Biaxial strain in the (001) plane required for a target band gap in MgSb2O6 (P4_2/mnm)

The question considered is which biaxial strain in the (001) plane brings the band gap of MgSb2O6 (P4_2/mnm) to 0.55 eV, with a tolerance of 0.01 eV. It is answered by PBE calculations in CP2K 2026.2. Calculations are available only at the following settings: -1.5, 0, +1.5 and +3 %.

A first calculation at 0 % gives 0.45 eV. The value is lower than required. A second run, at −1.5 %, is needed to see which way it changes, and it gives 0.55 eV. This value lies within the tolerance of the target, and the search stops after two runs.